The question is this. At which biaxial strain in the (001) plane does the band gap of ZnS (zinc blende) reach 3.267 eV, within 0.010 eV? We answer it with calculations using HSE06@PBE in GPAW. The crystal structures were relaxed beforehand with PBEsol, a different method from the one used for these values. The available settings are limited to -1.5, 0, +1.5 and +3 %. Other settings cannot be computed.

Our first run is at 0 %. It yields 3.406 eV. The result is too high, but one point alone does not show the direction. A second run at +1.5 % gives 3.264 eV. We are now within the tolerance, and the search is complete.